# Strain along [0001] under uniaxial stress as a control parameter for the mean nearest-neighbour distance of CdTe (wurtzite)

For CdTe (wurtzite), the strain along [0001] under uniaxial stress is sought at which the mean nearest-neighbour distance comes to 2.8508 Å, with a tolerance of 0.0004 Å. Each run is a PBE calculation in GPAW 26.7.0. Calculations are available only at -1.5, -1, -0.5 and 0 %.

A first calculation at -0.5 % yields 2.8540 Å.
It is known that stretching a crystal usually moves its atoms apart. Given a result that is too high, the search continued with -1.5 %, which gave 2.8462 Å.
A straight line through the previous two results crosses the target at about -0.91 %. Taking the nearest available setting, -1 %, yields 2.8509 Å.
The value falls within the tolerance, which ends the search after three runs.